We ask at which biaxial strain in the (0001) plane the density of MgGeN2 (P3m1) reaches 4.38 g/cm³, within 0.01 g/cm³. PBEsol calculations in VASP answer this. Calculations are available only at -2.25, -1.5, -0.75 and 0 %.

We start at -1.5 %. This gives 4.43 g/cm³.

The value so far is too high. Since stretching a crystal usually lowers its density, the next run uses -0.75 %. It gives 4.38 g/cm³.

It matches the target of 4.38 g/cm³ within the tolerance. No further runs are needed.